# Which of the crystals that contain gallium has the wanted effective electron mass?

Task: among 13 crystals that contain gallium, find one with an effective electron mass of 0.37 mₑ, within 0.01 mₑ. Each candidate is calculated separately with PBEsol in VASP. For each candidate, the minimum direct gap was obtained in earlier calculations. The values are collected here.

```
candidate	structure	minimum direct gap (eV)
Ba4AlGa3Si4H4	P3m1	0.963
AlGaIn2P4	P-4m2	1.261
Al3Ga2N5	R3m	2.826
GaIn2P3	P3m1	0.534
ScAlGaN3	Cm	2.919
GaIn2B3N6	Cm	1.436
Sc2Ga3InN6	Pm	0.967
AlGa3In2N6	P31m	1.231
Ga3AlAs4	P-43m	0.745
GaBiO3	Cm	2.804
Al4GaAs2P3	R3m	1.616
CaGaTlN2	Cm	0.686
Sr2GaSbO6	Fm-3m	1.025
```

To pick the next candidate, we use a trend seen in earlier results for crystals that contain gallium: a larger minimum direct gap mostly comes with a larger effective electron mass. We start with Sc2Ga3InN6. Its effective electron mass comes out as 0.22 mₑ. With the value below the target, Al4GaAs2P3 is chosen for its larger minimum direct gap of 1.616 eV. It yields 0.33 mₑ. That is too low, so the next candidate should have a larger minimum direct gap: GaBiO3, with 2.804 eV. It gives 0.37 mₑ. The search among the candidates therefore ends with this crystal, whose result lies within the tolerance.